## Finding the pressure that gives RuAs2 (Pnnm) a desired density

At which pressure does the density of RuAs2 (Pnnm) come to 8.74 g/cm³, within a tolerance of 0.03 g/cm³? To answer this, a series of PBEsol calculations was run in VASP 6.6.1. Calculations are available only at 0, 4, 8 and 16 GPa, so the answer can be given only in terms of these settings.

At 16 GPa, the initial run produces 9.07 g/cm³. The value obtained so far is too high, and since pressure raises the density, the next run was placed at 4 GPa, which gave 8.57 g/cm³.

Drawing a straight line through the two most recent runs places the target at roughly 8.1 GPa, so the next run is made at the nearest available setting, 8 GPa, and gives 8.75 g/cm³. The result is thus within the tolerance, which concludes the search after three runs.